On the maximum atomic spin moment of crystals that contain sulfur and the choice of a crystal with a set value

Among 9 crystals that contain sulfur, a crystal with a maximum atomic spin moment of 1.11 μB, within 0.04 μB, was sought by calculating the maximum atomic spin moment of one candidate after another with vdW-DF-C09 in SIESTA. The underlying structures are those obtained from an earlier relaxation with PBE+D3(BJ). The density of states near the Fermi level of each candidate is known from earlier calculations and is listed in the following table.

```
candidate         DOS within 0.2 eV of the Fermi level (states/eV per atom)
TaReSeS3 (P3m1)                                                       0.734
V2SeS3 (P3m1)                                                         0.541
ZrVSe2S2 (Pm)                                                         0.513
VReTeS3 (P3m1)                                                        0.721
V2Se3S (P3m1)                                                         0.567
NbReSe2S2 (P3m1)                                                      0.770
ReWSeS3 (P3m1)                                                        0.527
TaReSe2S2 (P3m1)                                                      0.735
VFeTe2S2 (Cm)                                                         0.519
```

For crystals that contain sulfur, earlier calculations indicate that the maximum atomic spin moment is mostly smaller where the density of states near the Fermi level is higher. The search made use of this.

1. The first candidate is TaReSeS3, whose maximum atomic spin moment comes out as 0.09 μB.
2. The result lies below the target, and the search moves to a lower density of states near the Fermi level. For ZrVSe2S2 (0.513 states/eV per atom) the calculation yields 1.14 μB.

Its result meets the target of 1.11 μB within the tolerance, which identifies it as the crystal sought.